Calculations with PBEsol in GPAW are carried out at several values of the pressure until the density of IrSn2 (fluorite) lies within 0.020 g/cm³ of 11.287 g/cm³. Only the settings 0, 1, 2 and 4 GPa may be used for the runs.

The search begins at 0 GPa, which gives 11.213 g/cm³.

Given that pressure raises the density, a value that is too low points towards 1 GPa. The run at that setting gives 11.297 g/cm³.

The result meets the target within the tolerance, and the search stops here, after two runs.

By interpolation between runs, the setting for exactly 11.287 g/cm³ is roughly 0.88 GPa.